Crystals that contain carbon: which one has the wanted elastic constant C44

Among 11 crystals that contain carbon, one with an elastic constant C44 of 193.11 GPa is sought, within 7.00 GPa. The candidates are calculated one by one with PET-OMAD-S in UPET. Each candidate has a known formation energy from previous calculations. The table shows these values.

```
candidate    structure  formation energy (eV/atom)
TiNbAlC          P-6m2                     -0.6892
NbMoCN            P3m1                     -0.6955
Ge2Pb5C3           R3m                      1.0947
Ti2Ta3Si2C3        R3m                     -0.6906
Ti2VC2N          P-3m1                     -1.1891
Si3Sn2C5           R3m                      0.3004
Zr4C3N           Pm-3m                     -1.2480
NbGaC2           P-3m1                      0.3144
Ti4C3N           Pm-3m                     -1.2282
Hf2Ta2CN3        P-6m2                     -1.3105
Sr6TeCN2        P4/mmm                     -0.4239
```

The choice of candidate relies on earlier results for crystals that contain carbon. In those results, the elastic constant C44 is mostly lower where the formation energy is higher. Candidate one is Sr6TeCN2. Its calculated elastic constant C44 is 25.78 GPa. The result is below the target. The next candidate should have a lower formation energy. That is Zr4C3N, at -1.2480 eV/atom, which gives 127.89 GPa. This lies below the target. Next is Hf2Ta2CN3, whose formation energy is lower, at -1.3105 eV/atom. Its result is 187.21 GPa. This crystal meets the target. No further candidates were checked.